**Biaxial strain in the (10-10) plane required for a given density of MgCdS2 (P3m1)**

Problem: find the biaxial strain in the (10-10) plane at which the density of MgCdS2 (P3m1) reaches 3.68 g/cm³ within 0.01 g/cm³. The density is calculated with LDA in the unnamed code. Runs can be performed at -1, 0, +1 and +2 %, and at no other setting.

Run 1: at 0 %, result 3.65 g/cm³.

The setting -1 % is chosen next, since the value so far is too low and stretching a crystal usually lowers its density. The calculation at -1 % gives 3.68 g/cm³. The result lies within the tolerance, so the search ends here.